A crystal with a chosen Young's modulus among crystals with the wurtzite structure

Which of 14 crystals with the wurtzite structure has a Young's modulus of 108.63 GPa, within 7.00 GPa? Each candidate is calculated in turn. The calculations use r2SCAN in the unnamed plane-wave code.

Earlier calculations give the mean nearest-neighbour distance of each candidate. The table lists them.

| candidate | mean nearest-neighbour distance (Å) |
|---|---|
| InN | 2.162 |
| NbN | 1.973 |
| CdSe | 2.656 |
| PaN | 2.211 |
| AlAs | 2.456 |
| TaN | 1.962 |
| AlP | 2.370 |
| CdS | 2.544 |
| HgS | 2.565 |
| InSb | 2.836 |
| InAs | 2.643 |
| GeC | 1.974 |
| MgO | 1.971 |
| WN | 1.992 |

Among crystals with the wurtzite structure, a larger mean nearest-neighbour distance mostly goes with a lower Young's modulus. Earlier results show this. The choice of candidate follows from it. The first candidate is NbN. Its Young's modulus comes out at 147.18 GPa. This lies above the target. The search moves to a larger mean nearest-neighbour distance. The candidate is PaN (2.211 Å), and it gives 113.34 GPa. This crystal is the one sought. The search ends.